Problem: at which share of O replaced by N does the lattice parameter b of AlGaO3 (P2_1) reach 5.1206 Å, to within 0.0030 Å? This is answered by calculations with MACE-MPA-0 in MACE. We may carry out runs at 0, 5.56, 8.33 and 16.67 % and at no intermediate or additional settings.

We start at 5.56 % and obtain 5.1057 Å. The result is too low. To find the direction a second run is needed: at 8.33 % it gives 5.1209 Å. This is within the tolerance of the target, so the search ends here.